Here it is shown how one of 15 crystals that contain molybdenum can be found with a shear modulus within 5.00 GPa of 111.34 GPa. Each calculation is made with PET-OMat-S in UPET 0.3.1 and covers a single candidate.

Earlier calculations have provided the volume per atom of all candidates. They are collected in the following table.

| candidate | structure | volume per atom (Å³) |
|---|---|---|
| Al9CdCoMo | P-6m2 | 16.75 |
| Hf2Fe8WMo | P3m1 | 12.99 |
| PdMoGe2 | P2_1 | 15.71 |
| Ti3MoN2 | Pc | 12.51 |
| VMoSi4 | Cmme | 13.25 |
| WMoSb2 | P-6m2 | 20.11 |
| TiMo2SnS8 | C2/m | 21.08 |
| VMoGe4 | P2_1/m | 15.80 |
| Ti2VMoSi4 | Pmm2 | 14.53 |
| Ti2CrAl12Mo | P4/mmm | 15.25 |
| CoPtMo2 | I4/mmm | 14.19 |
| AlMo4C3 | P6_3/mmc | 12.02 |
| TaNbWMo3 | Cmm2 | 16.59 |
| TaMo2CN2 | Cm | 10.53 |
| NbMo2Si6 | C222 | 13.92 |

In earlier results for crystals that contain molybdenum, crystals with a larger volume per atom mostly showed a lower shear modulus. Candidates are therefore picked with this trend in mind.

The calculation is first made for PdMoGe2, giving 52.42 GPa.

The result lies below the target. For this reason AlMo4C3 is taken next, as its volume per atom is smaller (12.02 Å³). A value of 116.09 GPa is obtained.

With this crystal the target is reached, so no further candidates need to be calculated.